Among 10 crystals that contain platinum, we seek one whose maximum atomic spin moment is 2.88 μB, to within 0.10 μB. Each candidate is calculated in turn with PBEsol, using Quantum ESPRESSO. All structures entered the calculations in the form obtained from an earlier relaxation with PBE.

Earlier work has established the density of states near the Fermi level of all candidates. The values are as follows.

| candidate | DOS within 0.2 eV of the Fermi level (states/eV per atom) |
|---|---|
| MnCoPd3Pt3 (Pmm2) | 1.247 |
| Fe3Pt (Cu3Au type) | 1.096 |
| Co2PtRh (Cmmm) | 1.304 |
| Ni2PdPt (P4/mmm) | 1.553 |
| FeNiPt2 (P4/mmm) | 0.793 |
| Fe2NiPt (Cmmm) | 0.652 |
| Fe2PdPt (P4/mmm) | 0.669 |
| Ni2Pt (I4/mmm) | 1.628 |
| NiPt (P3m1) | 1.618 |
| CoNiPt (I4mm) | 1.145 |

The choice is guided by a tendency seen in earlier results for crystals that contain platinum: a higher density of states near the Fermi level mostly goes with a smaller maximum atomic spin moment. The search starts at Fe2PdPt, whose calculated maximum atomic spin moment is 3.02 μB. As the result is too high, we proceed to FeNiPt2, whose density of states near the Fermi level of 0.793 states/eV per atom is higher. The calculation gives 3.25 μB. For FeNiPt2, the value moved away from the target rather than toward it. The density of states near the Fermi level is therefore not the only factor, and the search goes on. Since the value is too high, the next candidate should have a higher density of states near the Fermi level. We choose Fe3Pt (1.096 states/eV per atom), which gives 2.78 μB. The result matches the target of 2.88 μB within the tolerance, so this is the crystal we were looking for.